Using HSE06 in VASP 6.6.1, we look through 10 crystals of space group R-3m that contain nitrogen one by one for a band gap of 1.483 eV, within 0.090 eV. The mean nearest-neighbour distance of each candidate is already known from earlier calculations and is listed below.

```
candidate  mean nearest-neighbour distance (Å)
ZnGeN2                                   2.070
KN3                                      1.600
ZnSnN2                                   2.216
ZnCN2                                    1.465
ZnSiN2                                   1.981
GaInN2                                   2.187
YGaN2                                    2.250
HgCN2                                    1.530
SrHfN2                                   2.340
CaHfN2                                   2.289
```

Earlier results for crystals of space group R-3m that contain nitrogen show that those with a larger mean nearest-neighbour distance mostly have a smaller band gap, which guides the choice.

We start with ZnSiN2, which gives 3.761 eV. The result is too high. Choosing a larger mean nearest-neighbour distance, we take SrHfN2, whose mean nearest-neighbour distance is 2.340 Å, and get 1.167 eV. The linear estimate from the last two results is a mean nearest-neighbour distance of about 2.296 Å. The closest remaining candidate is CaHfN2, at 2.289 Å, which gives 1.476 eV. The result meets the target of 1.483 eV, so this is the crystal we wanted.